**Which biaxial strain in its plane brings InTe (single layer) to the target band gap?**

This part looks for the biaxial strain in its plane that gives InTe (single layer) a band gap of 2.06 eV, within 0.02 eV. All runs use GLLB-SC in GPAW 26.7.0. The crystal structures used here had been relaxed beforehand with PBE. The workflow supports runs at 0, +0.5, +1 and +2 % and at no other settings.

To begin with, we calculate at 0 % and get 2.30 eV. A first run at the outermost setting gave a value that was too high. The only way to go from there is toward the other end, so we tried +1 % next and got 2.05 eV. This meets the target of 2.06 eV within the tolerance, so no further runs are needed.